## Search for the biaxial strain in the (0001) plane at which MoSe2 (P6_3/mmc) reaches a set volume per atom

I want to find the biaxial strain in the (0001) plane at which MoSe2 (P6_3/mmc) has a volume per atom of 19.6 Å³, within 0.1 Å³. For this, I run PBE+D3(BJ) calculations in GPAW. I can run the calculations only at the following settings: 0, +1.2, +2.4 and +3.6 %.

Run 1 is at +2.4 %. It gives 20.4 Å³. So far the value is too high. It is known that stretching a crystal usually gives it more volume. I therefore choose 0 % as the next setting and obtain 19.7 Å³. This is within the tolerance, so I stop here.